The aim is an electron affinity of 4.10 eV for GaAs (zinc blende), within 0.02 eV, and the thickness of a film with (110) faces needed for it is determined by calculation (WC+SOC, GPAW). The structures used here had been relaxed beforehand with PBE. The choice of setting is confined to 4.1, 8.1, 12.2 and 16.3 Å, as runs cannot be performed anywhere else.

A first run was made at 8.1 Å, giving 3.97 eV. This value is too low, and from a single run the direction of the correction cannot be told, so a second run was made at 12.2 Å. It gave 4.09 eV. This agrees with the target of 4.10 eV within the tolerance. The search is therefore completed, after two runs.